Among 15 crystals of space group R-3c, we look for a band gap of 4.88 eV within 0.30 eV, running GLLB-SC calculations in GPAW for one candidate at a time. These calculations start from structures that we relax beforehand with PBE.

Each candidate comes with a known mean atomic mass, listed below.

\begin{tabular}{lr}
\hline
candidate & mean atomic mass (u) \\
\hline
TeO3 & 43.90 \\
Ga2O3 & 37.49 \\
YAlO3 & 32.78 \\
MgCO3 & 16.86 \\
NaNO3 & 17.00 \\
ZnCO3 & 25.08 \\
Al2O3 & 20.39 \\
InF3 & 42.95 \\
AlCl3 & 33.33 \\
GaF3 & 31.68 \\
CdCO3 & 34.48 \\
ScF3 & 25.49 \\
AlF3 & 20.99 \\
Y2O3 & 45.16 \\
In2S3 & 65.16 \\
\hline
\end{tabular}

Earlier results for crystals of space group R-3c show that those with a higher mean atomic mass mostly have a smaller band gap, and this guides the choice.

For TeO3, the first candidate, we get 2.54 eV. We are below the target and move to a lower mean atomic mass: CdCO3, at 34.48 u, yields 4.94 eV. This crystal is the one the search looks for, so it ends here.